**Search among crystals of space group P-4m2 that contain sulfur for a target mean nearest-neighbour distance**

The target is a mean nearest-neighbour distance of 2.59 Å, within 0.01 Å. The candidates are 16 crystals of space group P-4m2 that contain sulfur. Each run uses r2SCAN in VASP 6.6.1 on one candidate.

The table below lists the known mean atomic mass of each candidate.

| candidate | mean atomic mass (u) |
|---|---|
| Hg6Te5S | 156.13 |
| ZrHfS4 | 66.33 |
| Hg2SeS | 128.05 |
| Cd6Te5S | 112.04 |
| Mg2TeS | 52.07 |
| Mg3Zn3Se4S2 | 54.09 |
| Pb2SeS | 131.36 |
| PtSnS4 | 73.67 |
| In3CuSb2S2 | 89.46 |
| Zr3HfS8 | 59.05 |
| HgSnS2 | 95.86 |
| HfTiS4 | 59.10 |
| Cd2SeS | 83.96 |
| Zn2SeS | 60.45 |
| MgHgS2 | 72.25 |
| ZrTiS4 | 44.56 |

The choice of candidates is guided by earlier results. For crystals of space group P-4m2 that contain sulfur, those with a higher mean atomic mass mostly have a larger mean nearest-neighbour distance. The search starts with Hg6Te5S. The result is 2.79 Å. The target is lower than this. A lower mean atomic mass is needed. Cd6Te5S, with 112.04 u, yields 2.77 Å. Too high a value calls for a lower mean atomic mass. The next candidate is MgHgS2, at 72.25 u. The result is 2.48 Å. A linear estimate gives about 87.34 u for the mean atomic mass. Among the remaining crystals, In3CuSb2S2 at 89.46 u is nearest. It gives 2.59 Å. This value is close enough to the target. No further crystal is checked.